This search aims to identify, among 10 crystals that contain selenium, one whose band gap equals 2.76 eV within 0.10 eV. The band gap of each candidate is computed individually with PBEsol in GPAW.

Values of the mean nearest-neighbour distance from earlier calculations are available for all candidates and are collected below.

```
candidate,structure,mean nearest-neighbour distance (Å)
MgCdSe2,Pmc2_1,2.584
ZrSe2,I-42d,2.523
Ge4TeSe2S,Pmm2,2.656
Zn3Te2Se,C222_1,2.509
NaSeCN,R3m,1.689
Al2CuAgSe4,I-4,2.431
Sb2As2Te3Se3,C2/m,2.769
In4Cu4Se5S3,Imm2,2.373
PbSeO3,P2_1/m,1.871
Zn2Hg2TeSe3,Pm,2.518
```

Earlier results show a trend for crystals that contain selenium: those with a larger mean nearest-neighbour distance mostly have a smaller band gap. Candidates are chosen with this in mind.

Beginning with Sb2As2Te3Se3, the calculation yields a band gap of 0.00 eV. Because the result lies below the target, the choice falls on a crystal with a smaller mean nearest-neighbour distance, namely PbSeO3 (1.871 Å). The calculated value is 2.77 eV. This satisfies the tolerance, so the crystal is the one sought. The search required two runs in total.